Selecting among crystals that contain tin by their effective hole masses

Using VASP at the PBE level, I search 9 crystals that contain tin for an effective hole mass of 0.516 mₑ, with a tolerance of 0.050 mₑ, calculating one candidate at a time. Earlier calculations give the minimum direct gap for each candidate, as summarised below.

| candidate | minimum direct gap (eV) |
|---|---|
| Sn3Pb4Te7 (C2/m) | 0.4 |
| Si7SnC8 (Pm) | 1.6 |
| Si3Sn2C5 (P3m1) | 1.9 |
| La2SnPbS6 (I4/m) | 1.0 |
| MgCd2SnS4 (Pmm2) | 1.7 |
| CsSnI2Cl (P4/mmm) | 0.5 |
| MgAl2SnO6 (R32) | 1.5 |
| SiGe2SnO8 (Immm) | 1.6 |
| Sr2ZrSnO6 (Fm-3m) | 3.9 |

Earlier results for crystals that contain tin show that those with a larger minimum direct gap mostly have a larger effective hole mass. I use this trend to guide the choice of the next candidate.

SiGe2SnO8 is calculated first and gives 1.397 mₑ.

Since the value is too high, the next candidate should have a smaller minimum direct gap. I take Sn3Pb4Te7 (0.4 eV), which yields 0.088 mₑ.

A linear estimate from the last two points gives a minimum direct gap of about 0.8 eV. I therefore calculate La2SnPbS6, with 1.0 eV the closest remaining, and get 0.518 mₑ.

This crystal matches the target of 0.516 mₑ within the tolerance, so it is the one I was looking for. The search took three runs.